## Finding the pressure at which AlTl3 (P-6m2) reaches a target volume per atom

For AlTl3 (P-6m2), the aim is to find the pressure at which the volume per atom comes to 27.87 Å³, within 0.08 Å³, using PBE calculations in Quantum ESPRESSO 7.5. Within this work, runs are possible at 0, 0.5, 1 and 2 GPa and at no other settings.

A first run is made at 0 GPa and gives 28.32 Å³.

It is known that pressure lowers the volume per atom. With the present value too high, the next run therefore uses 0.5 GPa, which yields 27.85 Å³.

This is within the tolerance, so the search ends here.

An interpolation between the runs puts exactly 27.87 Å³ at about 0.479 GPa.